### Determination of the share of P replaced by N that yields a prescribed entropy at 298 K in InP (zinc blende)

The share of P replaced by N at which the entropy at 298 K of InP (zinc blende) reaches 23.1 J/(K·mol of atoms), within 0.5 J/(K·mol of atoms), is sought here by calculations with PBEsol in VASP 6.6.1. The settings considered here are restricted to 0, 25, 50, 75 and 100 %.

The search is begun at 0 %, where 32.3 J/(K·mol of atoms) is found. The first calculation used the setting at one end of the range and gave a value above the target. The search was accordingly restricted to the remaining side, where 25 % yielded 30.8 J/(K·mol of atoms). Since the target was approached but not reached, the setting is moved further, to 75 %, resulting in 25.9 J/(K·mol of atoms). Although the value moved toward the target, it did not reach it, and the search is continued at 100 %, which gives 22.9 J/(K·mol of atoms). The target is thus reached within the tolerance, and the search was completed after four runs.